# A target elastic constant C33 among crystals that contain mercury

One at a time, 8 crystals that contain mercury are calculated with PBE+D3 in SIESTA until one gives an elastic constant C33 of 15.9 GPa within 0.9 GPa. As a starting point, the table below gives the volume per atom of each candidate from earlier calculations.

| candidate | structure | volume per atom (Å³) |
|---|---|---|
| MgHgS2 | R3m | 24.38 |
| HgCdTe2 | P-4m2 | 34.35 |
| Cd2HgTe3 | P3m1 | 35.60 |
| MgHgS2 | P-4m2 | 24.29 |
| Mg2CdHg2S5 | I-4m2 | 24.57 |
| CdHgS2 | P-4m2 | 25.06 |
| MgHgI4 | P-4m2 | 41.47 |
| Ba2ZnHgO4 | P4/mmm | 18.90 |

Among crystals that contain mercury, a larger volume per atom has mostly gone with a lower elastic constant C33 in earlier results. The choice of candidates follows this trend.

For CdHgS2, the first candidate, the calculated elastic constant C33 is 74.7 GPa. Next is MgHgI4, whose volume per atom of 41.47 Å³ is larger. Its result is 16.2 GPa. With a result of 16.2 GPa, MgHgI4 reaches the target of 15.9 GPa in two runs.